The density of NiCu4 (C2/m) depends on the biaxial strain in the (100) plane. We look for the setting that gives 9.23 g/cm³, within 0.01 g/cm³. Each run uses PET-MAD-S 1.6 in UPET. We restrict the search to the settings we can compute, which are -1, -0.5, 0, +0.5 and +1 %.

At 0 % the calculation gives 9.27 g/cm³. Our current result is too high. Because stretching a crystal usually lowers its density, we choose +0.5 % next. That run gives 9.23 g/cm³. We are within the tolerance now, and the search stops after two runs.